# Finding the biaxial strain in the (0001) plane that gives TiS2 (CdI2 type) a desired minimum optical phonon frequency

Calculations with LDA in SIESTA 5.4.2 are used to determine the biaxial strain in the (0001) plane at which TiS2 (CdI2 type) reaches a minimum optical phonon frequency of 167 cm⁻¹, allowing a deviation of 3 cm⁻¹. Calculations are available only at -3, 0, +1.5 and +3 %, so the answer can be given only in terms of these settings.

A first calculation at 0 % gives a value of 178 cm⁻¹.

The value lies above the target, but one run alone cannot show which way to go, and a second run at +1.5 % therefore follows. It gives 168 cm⁻¹.

The result is thus within the tolerance, which concludes the search after two runs.